This search targets a minimum optical phonon frequency of 73 cm⁻¹ (within 1 cm⁻¹) for Si5Ge3 (Cmm2), varying the pressure. All runs use GFN1-xTB in tblite 0.8.0. Runs can be performed at 0, 2, 4 and 6 GPa, but not at any intermediate setting.

We start at 4 GPa, which gives 59 cm⁻¹. This is too low, and one run does not show which way to go, so we try 6 GPa, which gives 50 cm⁻¹. Fitting a straight line to the last two runs gives about 0.9 GPa. Running at 0 GPa, the nearest setting, yields 73 cm⁻¹. This matches the target of 73 cm⁻¹ within the tolerance, so the search ends.